Which of the crystals that contain lanthanum meets a target bulk modulus

The aim is to find, among 14 crystals that contain lanthanum, one with a bulk modulus of 71.44 GPa, within 4.00 GPa. Candidates are calculated one by one with MACE-MPA-0 in MACE.

Earlier calculations give the formation energy of each candidate:

```
candidate,structure,formation energy (eV/atom)
La2TaN3O,Immm,-1.8748
LiLaRu2O6,Imm2,-1.8470
CsLaNi4As4,C2/m,-0.4884
La4AlGa3O12,R-3,-2.9918
La2AlGaO6,R-3,-3.1493
CaLa2ZrO6,P2_1/c,-3.5169
La6In8ICl,I4/m,-0.8066
LaScAlGaO6,R3,-3.0762
La2ScGaO6,P4/mmm,-3.1311
La3Au3As4,I-43d,-0.9322
NaLaHf2O6,Cmmm,-3.4099
La2CoNiS6,R-3,-1.1520
LaYTi2O6,P-3m1,-3.2786
Ba2LaSbO6,R-3,-2.7771
```

Within crystals that contain lanthanum, earlier results indicate that the bulk modulus is mostly lower where the formation energy is higher. This guides which candidate comes next. The first candidate is Ba2LaSbO6, with a bulk modulus of 115.78 GPa. A higher formation energy should lower the result, so LiLaRu2O6 (-1.8470 eV/atom) follows and gives 151.54 GPa. The result for LiLaRu2O6 moved away from the target, against the rule of thumb, so the formation energy is not all that counts. The search goes on. Since the result lies above the target, CsLaNi4As4 comes next, with a higher formation energy of -0.4884 eV/atom. Its value is 66.49 GPa. A straight line through the last two results puts the target at a formation energy of about -0.5675 eV/atom. Of the remaining candidates, La6In8ICl comes nearest, at -0.8066 eV/atom, and gives 52.20 GPa. For La6In8ICl, the result moved away from the target. The formation energy is only a rough guide, and another candidate comes next. A lower formation energy should raise the result, so La2CoNiS6 (-1.1520 eV/atom) follows and gives 97.15 GPa. By a linear estimate from the last two results, the target lies near a formation energy of -0.9544 eV/atom. The closest candidate left is La3Au3As4 (-0.9322 eV/atom), which yields 71.90 GPa. With this result, the crystal sought is found after six runs.